Sought: the uniaxial strain along x at which the band gap of Ga2O3 (corundum) reaches 2.93 eV, within 0.02 eV. This is answered by calculations with LDA in the unnamed plane-wave code. Calculations are possible at 0, +0.75, +2.25 and +3 % and at no other setting.

The first run is made at 0 %. Result: 3.04 eV.

The result from the first run, made at one end of the settings, is too high. The search is thus confined to one side, and +0.75 % follows. The value obtained is 2.94 eV.

This is within the tolerance of the target, and the search ends.